Which of 8 crystals of space group C2 has a minimum direct gap of 1.8 eV, within 0.2 eV? To answer this, the minimum direct gap of one candidate after another is calculated with r2SCAN in the unnamed plane-wave code.

The formation energy of each candidate is already known from earlier calculations and is listed in the table below.

<table>
<tr><th>candidate</th><th>formation energy (eV/atom)</th></tr>
<tr><td>K2Ag2SiGeO6</td><td>−1.675</td></tr>
<tr><td>LuYTa2O8</td><td>−3.543</td></tr>
<tr><td>In2Au2SeS3</td><td>−0.455</td></tr>
<tr><td>Au4N3Cl3</td><td>0.758</td></tr>
<tr><td>Na3LiNb4O12</td><td>−2.699</td></tr>
<tr><td>Mg6TeS5</td><td>−1.539</td></tr>
<tr><td>SiO2</td><td>−2.971</td></tr>
<tr><td>In2CuAgTe2Se2</td><td>−0.439</td></tr>
</table>

In earlier results for crystals of space group C2, candidates with a higher formation energy have mostly had a smaller minimum direct gap. This is used here to narrow the choice.

1. Starting with Na3LiNb4O12, we obtain 4.3 eV.
2. As the result exceeds the target, we turn to a crystal with a higher formation energy, namely In2Au2SeS3 (−0.455 eV/atom), which yields 1.8 eV.

That value is close enough to the target of 1.8 eV, so this crystal is the one sought.